Question: at which share of Mg replaced by Ca does the Poisson's ratio of MgHgO2 (R-3m) reach 0.3710, within 0.0006? Calculations with PBEsol in the unnamed code are used to answer it. Only the settings 0, 33.3, 66.7 and 100 % are accessible to the calculations.

A first calculation at 0 % gives 0.3696. The first run used the outermost setting and gave a value that is too low. Only settings on one side remain, so the next run uses 33.3 %. It gives 0.3711. The result matches 0.3710 within the tolerance. The search ends here. Interpolation between the runs places an exact value of 0.3710 at about 31.1 %.